Screening of crystals that contain tantalum by density of states near the Fermi level

Which of 12 crystals that contain tantalum has a density of states near the Fermi level of 0.285 states/eV per atom, within 0.040 states/eV per atom? The density of states near the Fermi level is calculated for one candidate at a time, with AM05 in VASP 6.6.1. The mean atomic mass is already known for every candidate:

```
candidate         mean atomic mass (u)
TiTaW2 (P4mm)                   149.12
TaSi2 (Fddd)                     79.04
TiTaNb2 (P4mm)                  103.66
TiTaVSi6 (P2)                    49.81
TaMoSi (P-62m)                  101.66
Ta2PtRu (I4/mmm)                164.51
TaNb3W4 (Cmmm)                  149.38
Ta2VCN2 (Amm2)                   75.48
TaNbS8 (P422)                    53.03
TaAlRu2 (P4/mmm)                102.52
TiTaMo (P3m1)                   108.26
TaAs (P-62m)                    127.94
```

The search relies on earlier results for crystals that contain tantalum. In these, the density of states near the Fermi level is mostly higher where the mean atomic mass is higher.

The search starts with TaMoSi, which gives 0.352 states/eV per atom. That is too high. Next comes a crystal with a lower mean atomic mass: TaSi2, at 79.04 u. It gives 0.310 states/eV per atom. This is the crystal the search was for. The search ends.